## Which of the crystals that contain phosphorus has the wanted elastic constant C33

Calculations with PET-OMAD-S in UPET are used to search 11 crystals that contain phosphorus. The target is an elastic constant C33 of 172.35 GPa, with a tolerance of 7.00 GPa. One candidate is calculated at a time.

We begin with known results. Earlier calculations provide the mean nearest-neighbour distance of each candidate, as listed below.

```
candidate   structure  mean nearest-neighbour distance (Å)
ScAlP2           R-3m                                2.550
Ga7P3N4           R3m                                2.060
Al2In3P5        I-4m2                                2.459
Ta2Nb3P5         R-3m                                2.476
GaIn3P4         P-4m2                                2.482
AlGaPN            R3m                                2.058
Ca6P3Br2Cl       P31m                                2.802
Zn2PbSbP         P4mm                                2.666
In4BiP3         I-42m                                2.592
Al4SbAsP2       P-42m                                2.436
CaMg2PN        P4/mmm                                2.312
```

We draw on earlier results for crystals that contain phosphorus. In these, a larger mean nearest-neighbour distance usually comes with a lower elastic constant C33. The search is guided accordingly. We begin with Ga7P3N4. The result is 257.84 GPa. The result lies above the target. We therefore turn to a crystal with a larger mean nearest-neighbour distance: CaMg2PN, at 2.312 Å. Its value is 171.63 GPa. The search is complete after two runs. This is the crystal sought.